Required pressure for a target mean nearest-neighbour distance in ScAuH2F2 (R3m)

For ScAuH2F2 (R3m), which pressure gives a mean nearest-neighbour distance of 1.9147 Å within 0.0010 Å? Calculations with PBE+D3(BJ) in VASP answer this. We can run at 0, 1.5, 3 and 4.5 GPa and at no other setting.

At 0 GPa, the first calculation gives 1.9287 Å. The value so far is too high. Since pressure usually brings the atoms closer together, the next setting is 1.5 GPa. It gives 1.9214 Å. A straight line through the last two runs reaches the target at about 2.9 GPa. The nearest available setting is 3 GPa. It gives 1.9148 Å. This is within the tolerance. The search ends after three runs.